# Finding the strain along [001] under uniaxial stress that gives Ta3Nb5N8 (Imm2) the wanted volume per atom

For Ta3Nb5N8 (Imm2), the volume per atom is to be brought to 10.56 Å³, within 0.01 Å³, by varying the strain along [001] under uniaxial stress. Calculations with PET-OMAD-S in UPET 0.3.1 supply the values. Calculations are available only at -2.4, -1.2, 0, +1.2 and +2.4 %.

The first run, at +1.2 %, gives 10.50 Å³. The value so far is too low. Since stretching a crystal usually gives it more volume, the next setting is +2.4 %. It gives 10.56 Å³. This is within the tolerance, and the search ends.